To pin down the pressure at which Ni2SeS (P-6m2) had a volume per atom of 13.38 Å³, within 0.02 Å³, a series of PBEsol runs was made in VASP 6.6.1. Only a fixed set of settings was available for the simulations: 0, 1.5, 3 and 4.5 GPa.

The search began at 0 GPa, which gave 13.76 Å³.
With the current value too high, the search drew on a basic fact: pressure lowers the volume per atom. Following it, the next run was made at 1.5 GPa and gave 13.63 Å³.
A linear estimate from the last two runs put the target near 4.4 GPa, so the run was made at 4.5 GPa, the closest setting available. It gave 13.37 Å³.
With that, the target of 13.38 Å³ was met, and the search stopped.